### Target volume per atom among crystals of space group C2

Which of 11 crystals of space group C2 has a volume per atom of 15.013 Å³, within 0.700 Å³? The volume per atom is calculated with LDA in SIESTA, one candidate at a time. The mean atomic mass, already known, is listed for each candidate:

\begin{tabular}{lr}
\hline
candidate & mean atomic mass (u) \\
\hline
TaNbP2 & 83.95 \\
V2MnNiO7 & 29.77 \\
LiAg3Pt2H4 & 72.47 \\
Al2Cu2TeS3 & 50.60 \\
Sc2B3N5 & 19.24 \\
AgMoP2Se6 & 73.96 \\
Mg2Ag4SiGeTe8 & 100.10 \\
SiGe3Sn2N8 & 42.53 \\
Ta3NbP4 & 94.96 \\
Al2GaIn2As5 & 72.79 \\
In2CuAgTe2Se2 & 101.77 \\
\hline
\end{tabular}

For crystals of space group C2, earlier results link a higher mean atomic mass mostly to a larger volume per atom. The next candidate is picked accordingly.

For Sc2B3N5, tried first, the volume per atom comes out at 8.434 Å³. Too low. Next is SiGe3Sn2N8, whose mean atomic mass is higher (42.53 u). Result: 11.901 Å³. A straight line through the last two results puts the target at a mean atomic mass of about 63.44 u. Nearest among those left is LiAg3Pt2H4 (72.47 u), which gives 10.730 Å³. The rule of thumb fails for LiAg3Pt2H4: its result is further from the target. Mean atomic mass does not settle it, so the search continues. Since the value is too low, TaNbP2 is chosen for its higher mean atomic mass of 83.95 u. Its result is 15.251 Å³. This crystal is therefore the answer, found after four runs.